Calculations with Vashishta in LAMMPS were made to find at which strain along [111] under uniaxial stress the volume per atom of SiC (zinc blende) would come to 10.52 Å³, with a tolerance of 0.01 Å³. Calculations could be performed at 0, +1.5, +3 and +4.5 %, and at these settings alone.

The first run, at 0 %, gave 10.35 Å³. The current result was too low. As stretching a crystal usually gives it more volume, the setting was moved to +1.5 %, where the value came out at 10.43 Å³. The last two runs, joined by a straight line, pointed to about +3.2 %. The next run was therefore made at +3 %, the nearest setting available, and gave 10.52 Å³. The result was therefore close enough to the target of 10.52 Å³, and no further runs were made.